I want to find the pressure at which Al12CuIr3 (Pmm2) has a lattice parameter c of 7.1604 Å, within 0.0060 Å. For this, I run PET-OMat-S calculations in UPET 0.3.1. My calculations are restricted to the settings 0, 2.5, 5 and 10 GPa, so I cannot evaluate any value in between.

The first run, at 0 GPa, gives 7.2841 Å. The result so far is too high. Since pressure usually shortens the lattice parameters, I move to 5 GPa, which gives 7.2203 Å.

Drawing a straight line through the last two runs puts the target at roughly 9.7 GPa. I take 10 GPa, the nearest available, and get 7.1615 Å. This is within the tolerance, so I stop here.